### Matching a target minimum direct gap in PbTiO3 (P4mm) by varying the biaxial strain in the (001) plane

This search looks for the biaxial strain in the (001) plane that brings the minimum direct gap of PbTiO3 (P4mm) to 3.552 eV, with a tolerance of 0.020 eV, using G0W0@PBE calculations run in VASP. The crystal structures used here had been relaxed beforehand with PBEsol. The calculations are restricted to the following settings: 0, +0.8, +1.6 and +2.4 %.

We begin at 0 %, which yields 4.005 eV. With the first run at the extreme setting and its value too high, there is no room to move outward. The search proceeds with +0.8 % and obtains 3.896 eV. The change was in the right direction but too small, so we go on to +2.4 % and obtain 3.559 eV. The result is close enough to the target of 3.552 eV, and the search stops after three runs.